## Which strain along [0001] under uniaxial stress gives GaInSb2 (R3m) the density we want

Take GaInSb2 (R3m). Which strain along [0001] under uniaxial stress gives it a density of 5.454 g/cm³, to within 0.004 g/cm³? We'll find out by running PBE+D3(BJ) in CP2K. We can't pick any setting we like. We can run at -1, 0, +1 and +2 %, and only there.

Let's begin at 0 %. We get 5.516 g/cm³. Right now we are too high. Here is the physics: stretching a crystal usually lowers its density. That points to +1 %. The result is 5.487 g/cm³.

The straight line through the last two results reaches the target near +2.1 %. So next is +2 %, the closest we have. That gives 5.456 g/cm³. That is inside the tolerance. We end the search after three runs.